## MnFeCo4Ni2 (P3m1): solving for the biaxial strain in the (0001) plane at a wanted maximum atomic spin moment

Calculations with WC in SIESTA 5.4.2 were used to find the biaxial strain in the (0001) plane at which the maximum atomic spin moment of MnFeCo4Ni2 (P3m1) is 2.31 μB, within 0.01 μB. All calculations use structures relaxed previously with PBEsol. Only -2, -1, 0, +1 and +2 % can be run, and nothing in between.

First run, at 0 %: 2.38 μB. The value is above target. To find the direction, a second run at -1 % gives 2.31 μB. The target was 2.31 μB, and this result is within the tolerance, which ends the search.